### Density of Ti2W5 (C2/m) as a function of strain along [010] under uniaxial stress

At which strain along [010] under uniaxial stress does the density of Ti2W5 (C2/m) reach 15.139 g/cm³, within 0.009 g/cm³? r2SCAN calculations in VASP are used to find out. Runs are available only at -1.6, -0.8, 0, +0.8 and +1.6 %.

The first run, at 0 %, gives 15.055 g/cm³. The current value is too low, and stretching a crystal usually lowers its density. This points to -0.8 % as the next setting. It gives 15.099 g/cm³. A linear estimate from the last two runs puts the target near -1.53 %. The closest setting available is -1.6 %, and it yields 15.142 g/cm³. This meets the target of 15.139 g/cm³ within the allowed deviation. No further runs are needed.